Which pressure gives ScAlMgO4 (R3m) a maximum zone-centre phonon frequency without LO shift of 795.77 cm⁻¹? We accept any result within 1.00 cm⁻¹. To find out, we run rigid-ion Morse calculations in LAMMPS 22 Jul 2025. Keep in mind that only a few settings are available. They are 0, 2, 4 and 8 GPa.

We begin at 4 GPa. The first run gives 808.53 cm⁻¹. This value is too high. One run does not tell us which way to go. So we make a second run at 2 GPa, which gives 802.41 cm⁻¹. The last two runs define a straight line. That line hits the target near -0.2 GPa. We run at 0 GPa, the nearest setting, and obtain 796.11 cm⁻¹. We have hit the target within the tolerance. The search is over.